Selecting a crystal from crystals of space group P-3m1 by its linear thermal expansion coefficient at 300 K

Using PBEsol in VASP 6.6.1, I calculate the linear thermal expansion coefficient at 300 K of 8 crystals of space group P-3m1 one at a time until one reaches 9.7 ×10⁻⁶/K within 0.3 ×10⁻⁶/K.

The table gives the Debye temperature of each candidate, taken from earlier calculations.

| candidate | elastic Debye temperature (K) |
|---|---|
| La2SeO2 | 344 |
| Y3MgTl2 | 222 |
| Sc2GaN3 | 710 |
| HfTaN2 | 561 |
| Y3In2Ag | 217 |
| Sc2AlN3 | 916 |
| Mg3As2 | 327 |
| Sc2InN3 | 672 |

In earlier results for crystals of space group P-3m1, the linear thermal expansion coefficient at 300 K mostly went down when the Debye temperature went up. This guides the search. The first candidate is Sc2InN3, with a linear thermal expansion coefficient at 300 K of 8.8 ×10⁻⁶/K. That is too low, so I take a crystal with a lower Debye temperature next: HfTaN2, whose Debye temperature is 561 K. It gives 6.5 ×10⁻⁶/K. The rule of thumb fails for HfTaN2: its result is further from the target. So the Debye temperature does not settle it, and I keep searching. To raise the value, Mg3As2 is calculated (Debye temperature 327 K, lower): 16.8 ×10⁻⁶/K. Above the target. A crystal with a higher Debye temperature comes next, La2SeO2 with 344 K, giving 9.5 ×10⁻⁶/K. This is the crystal I was looking for, so the search ends here.